Which of 9 crystals of three elements has a maximum zone-centre phonon frequency without LO shift of 341 cm⁻¹, within 10 cm⁻¹? Candidates are calculated one by one with revPBE in VASP.

For each candidate, earlier calculations have already given the volume per atom:

```
candidate                  volume per atom (Å³)
AgNbO3 (cubic perovskite)                  12.9
KZnP (P6_3/mmc)                            26.0
LiNbO3 (cubic perovskite)                  12.5
TaCo2Rh (P4/mmm)                           13.2
TaCo2Ir (P4/mmm)                           13.3
GaAl3N4 (Pm-3m)                             8.9
KNbO3 (cubic perovskite)                   13.3
Li4BrCl3 (Cmmm)                            19.1
Si2Ge3Sn (I-4m2)                           25.0
```

For crystals of three elements, a larger volume per atom has mostly come with a lower maximum zone-centre phonon frequency without LO shift in earlier results, and the choice uses this.

Starting with GaAl3N4 gives 653 cm⁻¹. To bring the value down, the next candidate has a larger volume per atom: Si2Ge3Sn (25.0 Å³). It returns 370 cm⁻¹. Joining the last two results by a straight line points to a volume per atom of roughly 26.6 Å³. KZnP lies nearest with 26.0 Å³ and yields 295 cm⁻¹. No match was found. Given the rule that guided the search and the values found so far, the volume per atom of the wanted crystal should fall between 25.0 Å³ and 26.0 Å³. Every untried candidate lies outside that range. The nearest value came from Si2Ge3Sn, at 370 cm⁻¹.